Our task is to find the pressure that brings the lattice parameter c of BaZr2PbO6 (Amm2) to 5.8539 Å, within 0.0080 Å. Each trial is a calculation with r2SCAN, run in GPAW. The choice is restricted. Runs are possible at 0, 3, 6, 9 and 12 GPa, and not at values in between.

We start at 0 GPa. The result is 5.9778 Å. Here the result is too high. Since pressure usually shortens the lattice parameters, we can tell where to look rather than guess. The next run uses 6 GPa, and it yields 5.8912 Å. From the last two points, a straight line predicts the target at roughly 8.6 GPa. At 9 GPa, the nearest available setting, we get 5.8555 Å. That is close enough to 5.8539 Å, and we can stop here.

All runs mentioned above are shown in the table below. Their order follows the order of the work.

```
pressure (GPa)   c (Å)
0               5.9778
6               5.8912
9               5.8555
```